## Adjusting share of Si replaced by Ge to set the density of W2MoSi6 (C222)

The question was at which share of Si replaced by Ge the density of W2MoSi6 (C222) reached 9.7 g/cm³, within 0.1 g/cm³. It was answered with r2SCAN+D3(BJ)-ATM calculations in the unnamed plane-wave code. Runs were available for 0, 33.3, 50, 83.3 and 100 %, and only for these.

Starting at 83.3 %, the calculation returned 10.8 g/cm³.
Too high so far. The direction could not be told from one run, so a run at 100 % was added, which gave 11.1 g/cm³.
The straight line through the last two points crossed the target at about 22 %. At 33.3 %, the nearest setting, the result was 9.7 g/cm³.
With this the target of 9.7 g/cm³ was met within the tolerance, and the search stopped.

The following table records every run in the order it was made.

| share replaced (%) | density (g/cm³) |
|---|---|
| 83.3 | 10.8 |
| 100 | 11.1 |
| 33.3 | 9.7 |